From a set of 15 crystals of four elements, a crystal with a minimum direct gap of 3.6 eV, allowing a deviation of 0.1 eV, is to be found. Each candidate is calculated individually in GPAW at the r2SCAN level. The formation energy of each candidate, known from earlier calculations, is listed below.

```
candidate     structure  formation energy (eV/atom)
Zn2Si2As3P           C2                      -0.313
Cs2Tl2Br3Cl3       Fmm2                      -1.493
LaYAl2O6             R3                      -3.324
BaZr2PbO6         Fm-3m                      -3.132
VCu3SeS3            R3m                      -0.697
ZnCd6Te6Se           Cm                      -0.585
MgCdHgS3           P3m1                      -0.908
BaHfSO2          P4/mmm                      -2.976
MgAl2N2F2         F-43m                      -1.900
CsSnI2Br           Pmmm                      -1.260
GaInTeSe           Ima2                      -0.345
Al2Ga2AsP3           Pm                      -0.595
MgCdHgTe3          P3m1                      -0.609
K2LiScCl6         Fm-3m                      -2.325
BeAl2P2S          P-6m2                      -0.414
```

The choice of candidates is guided by earlier results for crystals of four elements, in which a higher formation energy mostly goes with a smaller minimum direct gap.

A first calculation is made for BaHfSO2, yielding 2.9 eV. This result is below the target, so a crystal with a lower formation energy is taken next: LaYAl2O6, whose formation energy is -3.324 eV/atom. It gives 4.8 eV. A linear estimate from the last two results places the target near a formation energy of -3.104 eV/atom. The closest remaining candidate is BaZr2PbO6, at -3.132 eV/atom, which yields 3.5 eV. The search ends here, since this crystal reaches the target of 3.6 eV within the tolerance after three runs.